Selecting from films that contain oxygen by band gap

Task: among 15 films that contain oxygen, identify one whose band gap is 2.49 eV to within 0.10 eV. The band gap is obtained with PBEsol calculations in GPAW, one crystal at a time. We begin with the mean nearest-neighbour distance of each candidate, known from earlier calculations.

| candidate | crystal structure | film | mean nearest-neighbour distance (Å) |
|---|---|---|---|
| NbWO4(010) | Cmmm | 14.1 Å | 1.96 |
| Ta2O5(110) | Cmmm | 11.1 Å | 1.91 |
| ZrO2(001) | P2_1/c | 10.4 Å | 2.01 |
| TiO2(001) | C2/m | 18.8 Å | 1.85 |
| Cs2O(11-20) | R-3m | 6.2 Å | 2.62 |
| HfO2(001) | rutile | 4.8 Å | 2.00 |
| YAsO4(110) | I4_1/amd | 5.0 Å | 1.80 |
| WMoO4(010) | Cmmm | 7.0 Å | 1.93 |
| Mg2ZnHgO4(110) | – | 8 Å, Hg at the surface | 2.09 |
| BaO2(001) | I4/mmm | 16.9 Å | 1.87 |
| TaAgO3(11-20) | R-3c | 11.0 Å | 1.99 |
| CdO(001) | rock salt | 16.5 Å | 2.34 |
| SiGeAs2O(010) | Cc | 9.5 Å | 1.99 |
| YVO4(110) | I4_1/amd | 7.5 Å | 1.80 |
| AlPO4(100) | I-4 | 5.1 Å | 1.59 |

We are guided by earlier results for films that contain oxygen: where the mean nearest-neighbour distance is larger, the band gap is mostly smaller. We begin with YAsO4(110), which gives 3.57 eV. Above target, so the next candidate has a larger mean nearest-neighbour distance. This is NbWO4(010), at 1.96 Å, giving 0.00 eV. A linear estimate from the last two results gives a mean nearest-neighbour distance of roughly 1.85 Å. The closest remaining candidate is TiO2(001), at 1.85 Å, which gives 2.54 eV. This is the crystal we were looking for, so the search ends here.